The aim here is to find the share of B replaced by Al that gives BP (zinc blende) a volume per atom of 15.9 Å³, within 0.4 Å³. I ran the calculations with WC in ABINIT. The settings are limited to 0, 25, 50, 75 and 100 %, so any run has to use one of them.

My first run was at 75 %. It gave 18.0 Å³. The result lies above the target, but one run says nothing about the direction, so I added a run at 100 %. That gave 20.5 Å³.

A linear estimate from the last two runs points to about 54 %. I used 50 %, the closest available setting, and it gave 15.7 Å³. Since this lies within the tolerance, no further runs were needed. The search took three runs in total.

The table below lists every run described above, in the order in which I made them.

\begin{tabular}{lr}
\hline
share replaced (\%) & volume per atom (Å³) \\
\hline
75 & 18.0 \\
100 & 20.5 \\
50 & 15.7 \\
\hline
\end{tabular}